**Choice of a crystal with a prescribed substitution energy from selenium-doped crystals**

The question here is which of 14 selenium-doped crystals has a substitution energy of 1.523 eV, within 0.200 eV. I calculated the substitution energy for one candidate at a time with r2SCAN in VASP 6.6.1. The distance to the site's neighbours of each candidate is known from earlier calculations and is listed in the following table.

| candidate | crystal structure | defect | mean distance to neighbours (Å) |
|---|---|---|---|
| LaCuSO | P4/nmm | Se-doped, cell of 32 atoms | 2.54 |
| Cd5Te4S | R3m | Se-doped, cell of 30 atoms | 2.67 |
| CaV2O6 | C2/m | Se-doped, cell of 54 atoms | 2.19 |
| CuCSN | P6_3mc | Se-doped, cell of 32 atoms | 1.71 |
| Cu3TeS3Cl | R3m | Se-doped, cell of 32 atoms | 2.36 |
| Al2PN | R-3m | Se-doped, cell of 28 atoms | 2.52 |
| MgO2 | Pa-3 | Se-doped, cell of 48 atoms | 1.81 |
| Cs2IF | P4/mbm | Se-doped, cell of 32 atoms | 4.10 |
| In2PTe | R-3m | Se-doped, cell of 28 atoms | 2.93 |
| LaRu2P2 | I4/mmm | Se-doped, cell of 25 atoms | 2.46 |
| In2SbAs | R3m | Se-doped, cell of 28 atoms | 2.77 |
| Sc5AlN6 | P2/m | Se-doped, cell of 24 atoms | 2.46 |
| CdHgS2 | R3m | Se-doped, cell of 28 atoms | 2.65 |
| InPd5P | P4/mmm | Se-doped, cell of 28 atoms | 2.51 |

Among selenium-doped crystals, a larger distance to the site's neighbours has mostly gone with a lower substitution energy in earlier results. This guided the choice of candidates.

A first calculation for Se-doped MgO2 gave 3.470 eV. The value was too high. Se-doped InPd5P has a larger distance to the site's neighbours (2.51 Å) and gave 1.455 eV. Its value matches the target of 1.523 eV within the tolerance, so this is the crystal I was looking for.